The objective was a minimum direct gap of 2.46 eV (tolerance 0.01 eV) for KTaO3 (cubic perovskite), adjusted through the biaxial strain in the plane normal to [111]. Runs were done in the unnamed code with LDA. The calculations could be set up at 0, +0.5, +1, +1.5, +2 and +2.5 % and at no other settings.

The starting point was 0 %. The result was 2.73 eV. The initial setting was at one end of the range, and the result was too high. All remaining candidates lay on one side of it. The next run used +1.5 % and gave 2.57 eV. A linear estimate from the last two results put the target at about +2.53 %. The run was made at +2.5 %, the closest setting, and gave 2.46 eV. The tolerance was met, and the search ended here.